# Selection of a crystal by defect formation energy from zinc vacancies

We sought, among 13 zinc vacancies, a crystal with a defect formation energy of 0.77 eV to within 0.10 eV. Candidates were calculated one after another with PET-OMAD-S using UPET 0.3.1.

For each candidate, the maximum shift of a host atom is already available from earlier calculations and is given in the table below.

```
candidate    crystal structure                                                                   defect  max. shift of a host atom (Å)
HfZn2              cubic Laves                                             Zn vacancy, cell of 23 atoms                           0.09
ZnCuS2                   P-4m2                                             Zn vacancy, cell of 31 atoms                           0.12
Ti2ZnSn                   Pmmm                                             Zn vacancy, cell of 31 atoms                           0.05
KZnBi                   P4/nmm                                             Zn vacancy, cell of 23 atoms                           0.10
Zn2BiSbO6                  R-3                                             Zn vacancy, cell of 39 atoms                           0.26
MgZn2              cubic Laves                                             Zn vacancy, cell of 23 atoms                           0.09
ZnAl3C3                    R3m                                             Zn vacancy, cell of 27 atoms                           0.54
CaZn2P2                   C2/m  Zn vacancy, +1.5% biaxial strain in the (10-10) plane, cell of 29 atoms                           0.16
ZnAu                 NiAs type                                             Zn vacancy, cell of 31 atoms                           0.08
Zn7HgSe2S6                  Cm                               Zn vacancy (site 5 of 7), cell of 31 atoms                           0.27
ZnCu7                     P2/m                                             Zn vacancy, cell of 31 atoms                           0.12
SrZn13                   Fm-3c                              Zn vacancy (12-fold site), cell of 27 atoms                           0.08
Zn3BeCd4Te8                 Pm                               Zn vacancy (site 1 of 3), cell of 31 atoms                           0.31
```

Among zinc vacancies, a larger maximum shift of a host atom has mostly been found together with a higher defect formation energy in earlier results, and the selection of candidates was guided accordingly.

For the Zn vacancy in ZnAl3C3, the first candidate, the calculation yields 2.93 eV. The value lies above the target. The next candidate, the Zn vacancy in Zn3BeCd4Te8, has a smaller maximum shift of a host atom of 0.31 Å and gives 2.01 eV. As the result exceeds the target, we turned to a crystal with a smaller maximum shift of a host atom, namely the Zn vacancy in CaZn2P2 (0.16 Å), which yields 2.26 eV. The result for the Zn vacancy in CaZn2P2 runs counter to the rule of thumb, and the maximum shift of a host atom therefore cannot be the only consideration. To lower the result, we selected a crystal with a smaller maximum shift of a host atom: the Zn vacancy in ZnAu, at 0.08 Å. Its calculation yields 0.82 eV. As this value matches the target within the tolerance, the search ends with this crystal, after four runs in total.